## Searching crystals of three elements for a target effective electron mass

The aim is to find, among 14 crystals of three elements, one whose effective electron mass is 0.28 mₑ within 0.03 mₑ. Candidates are done one at a time, with PBEsol in GPAW.

Earlier calculations provide the minimum direct gap of every candidate. The table shows them.

\begin{tabular}{lrr}
\hline
candidate & structure & minimum direct gap (eV) \\
\hline
HfGeO4 & P-42\_1m & 2.409 \\
CsReO4 & I4\_1/amd & 4.381 \\
CaGa2Se4 & I-4 & 2.143 \\
Zn2GeO3 & P6\_3mc & 0.985 \\
ScInO3 & P6\_3/mmc & 2.377 \\
ZrHf3O8 & P-4m2 & 4.288 \\
GeC3O8 & C2 & 3.942 \\
ScIn2N3 & P3m1 & 0.720 \\
Hf3SnSe8 & P-4 & 1.522 \\
AlAsO4 & I-4 & 4.443 \\
KLuS2 & R-3m & 2.976 \\
Al2SiO5 & Pnma & 5.205 \\
SiGeO4 & Cc & 4.403 \\
Zr2HfO6 & C2 & 4.714 \\
\hline
\end{tabular}

The candidates are crystals of three elements. In earlier results for such crystals, a larger minimum direct gap mostly went with a larger effective electron mass. This rule guides the search.

The first calculation, for ZrHf3O8, gives 0.90 mₑ. This is above the target. A candidate with a smaller minimum direct gap is needed, and HfGeO4 (2.409 eV) is chosen. It gives 0.41 mₑ. The linear estimate from the last two results is a minimum direct gap of about 1.910 eV. Among the remaining candidates, CaGa2Se4 is nearest, with 2.143 eV. The result is 0.24 mₑ. That is too low. The next candidate has a larger minimum direct gap. It is ScInO3, at 2.377 eV, and it gives 0.29 mₑ. This crystal is the one sought. No further candidates need checking.